The aim is to find the share of Te replaced by Se at which the Poisson's ratio of Cd3HgTe3S (R3m) reaches 0.3692, within 0.0003. Calculations with PBEsol in the unnamed plane-wave code are used to answer this. Calculations are available only at 0, 33.3, 66.7 and 100 %, so the question can be answered only for these settings.

The first run, at 66.7 %, gives 0.3686. Because the value falls short of the target and one run gives no direction, the next calculation is made at 33.3 %, with the result 0.3644. The previous step was in the wrong direction. A run on the opposite side, at 100 %, yields 0.3693. The result is close enough to the target value of 0.3692, so the search ends after three runs.

The following table collects every run described in this article, arranged in the sequence in which it was performed.

\begin{tabular}{lr}
\hline
share replaced (\%) & Poisson's ratio \\
\hline
66.7 & 0.3686 \\
33.3 & 0.3644 \\
100 & 0.3693 \\
\hline
\end{tabular}